# Mean nearest-neighbour distance of GaIn3As4 (P-43m) as a function of biaxial strain in the (001) plane

Calculations with PET-OMat-S, performed in UPET, are used to determine the biaxial strain in the (001) plane at which GaIn3As4 (P-43m) attains a mean nearest-neighbour distance of 2.5832 Å, within 0.0020 Å. Runs are restricted to the settings -1.5, 0, +1.5 and +3 %.

The first run, at +1.5 %, gives 2.5959 Å.

At this stage the result was too high. It is known that stretching a crystal usually moves its atoms apart. Accordingly, the search moved to −1.5 %, where the calculated value was 2.5698 Å.

A linear estimate from the last two runs places the target near 0.0 %. The closest available setting is 0 %, which gives 2.5828 Å.

As this is within the tolerance of the target value, no further runs were made. The search required three runs.